The aim is the share of B replaced by Al giving BP (zinc blende) a shear modulus of 131.1 GPa, within 10.0 GPa, found by PBEsol calculations in ABINIT 10.8.3. Values exist only at 0, 25, 50, 75 and 100 %, with no intermediate settings.

At 100 % the result is 46.0 GPa. With the first run at the end of the range already too low, the remaining candidates lie on one side. Of these, 50 % comes next and gives 75.0 GPa. Going further in the same direction, the run at 25 % gives 102.3 GPa. A further step, to 0 %, yields 163.6 GPa. No available setting reaches the target of 131.1 GPa. The neighbouring settings 0 % and 25 % give results on either side of it, but neither lies within the tolerance. The closest is 25 %, with 102.3 GPa, and a straight line between the two results reaches the target at about 13 %.